At which pressure does the density of PbSe (rock salt) reach 8.061 g/cm³, within 0.020 g/cm³? Calculations with PBE in GPAW answer this. The choice of setting is restricted to 0, 0.5, 1 and 1.5 GPa.

First run: 0 GPa, with 7.945 g/cm³. The current value is too low. It is known that pressure raises the density, so the search moves to 0.5 GPa and obtains 8.030 g/cm³.

The change went the right way but not far enough. At 1.5 GPa, further on, the result is 8.186 g/cm³. The results at 0.5 GPa and 1.5 GPa bracket the target. A run at 1 GPa, between them, gives 8.111 g/cm³. Between the neighbouring settings 0.5 GPa and 1 GPa, the results pass the target 8.061 g/cm³ without either coming within the tolerance. Setting 0.5 GPa comes closest, with 8.030 g/cm³. By linear interpolation the target would be reached at about 0.69 GPa.